Locating a prescribed density of states near the Fermi level within crystals that contain mercury

We seek, among 11 crystals that contain mercury, a crystal whose density of states near the Fermi level is 0.16 states/eV per atom, to within 0.02 states/eV per atom. Candidates are calculated one after another with r2SCAN+D3(BJ) in GPAW. For each candidate, the mean atomic mass is known in advance, as listed below.

| candidate | structure | mean atomic mass (u) |
|---|---|---|
| HgF | rock salt | 110 |
| HgCl | rock salt | 118 |
| ZnHg | WC type | 133 |
| HgI | CsCl type | 164 |
| SrHg | CsCl type | 144 |
| HgTe | rock salt | 164 |
| HgCl | CsCl type | 118 |
| HgF | wurtzite | 110 |
| LiMg2Hg | Heusler | 64 |
| Hg2SnPbO5 | P3m1 | 90 |
| Hg2GeSnO5 | P3m1 | 75 |

Earlier results for crystals that contain mercury show that those with a higher mean atomic mass mostly have a higher density of states near the Fermi level. This trend guides the choice of the next candidate. A first calculation for HgF (rock salt) gives a density of states near the Fermi level of 0.42 states/eV per atom. The result exceeds the target. We therefore turn to Hg2GeSnO5, whose mean atomic mass of 75 u is lower. Its value is 0.15 states/eV per atom. With 0.15 states/eV per atom, Hg2GeSnO5 lies within the tolerance. The search ends after two runs.